On the biaxial strain in the (001) plane required for a given in-plane stress of Cu2ZnSnSe4 (I-42m)

For Cu2ZnSnSe4 (I-42m), the biaxial strain in the (001) plane is sought at which the in-plane stress comes to -0.526 GPa, within 0.100 GPa. Each run is a calculation with PBEsol in VASP 6.6.1. The set of settings at which calculations were possible is limited to -1.6, -0.8, +0.8 and +1.6 %.

The first calculation, at +1.6 %, gives 1.063 GPa. Given that the present result is too high, and given that more stretching needs more tensile stress, the appropriate next setting is +0.8 %. It gives 0.536 GPa. A linear estimate from the last two runs places the target near -0.81 %. The closest setting that can be used is -0.8 %, and there the value is -0.575 GPa. With this result inside the tolerance, the search is complete after three runs.